### Progress on finding the strain along [010] under uniaxial stress that gives Sc2GeTe3Se (Imm2) the wanted transverse strain

We have been determining, by calculation with PET-OMat-S in UPET 0.3.1, which strain along [010] under uniaxial stress gives Sc2GeTe3Se (Imm2) a transverse strain of 0.267 % to within 0.020 %. Only the settings -1.6, -0.8, +0.8 and +1.6 % were available for runs, and no values between them have been computed.

The first run, at +1.6 %, gave -0.175 %. Since a crystal that is stretched in one direction usually shrinks across it, and the value found so far was too low, the search shifted to +0.8 %, where the result was -0.096 %. Since the previous step moved the right way without reaching the target, the next run was placed further on, at -0.8 %, giving 0.111 %. From a linear estimate based on the last two runs we expected the target at about -2.01 %, so we ran at -1.6 %, the closest setting available, and obtained 0.253 %. Since this is within the tolerance, the search was complete.